**Which of the crystals that contain lithium has the wanted transverse speed of sound**

Target: a transverse speed of sound of 3.786 km/s, within 0.100 km/s. Candidates: 13 crystals that contain lithium. Each is calculated in turn with MACE-MPA-0 in MACE. Each candidate's volume per atom is already known from earlier calculations, as listed below.

```
candidate      structure  volume per atom (Å³)
Li2TaAsO6           P4/m                 10.63
Li4TaNb2BiO12         R3                 11.37
Li2ZrSiO5         P4/nmm                 11.25
LiInO             P4/mmm                 13.59
NaLiNi2O4           P2/m                  9.26
Li5PCl2             P2/m                 18.46
LiY3Se2S3          P-62m                 35.79
Ca3Li3CdPb          R-3m                 28.02
Li8SeS3            Pm-3m                 16.35
Li6ZnCd             R-3m                 17.72
LiZn7              P-6m2                 14.70
BaLi2O2         I4_1/amd                 16.28
NaLiLa2Hf4O12         P1                 13.27
```

Among crystals that contain lithium, a larger volume per atom has mostly gone with a lower transverse speed of sound in earlier results. The choice follows this trend.

The first candidate is LiZn7, with a transverse speed of sound of 1.638 km/s. Too low. Next comes NaLiNi2O4, with a smaller volume per atom of 9.26 Å³. Result: 3.740 km/s. The result lies within the tolerance, so this is the crystal being sought.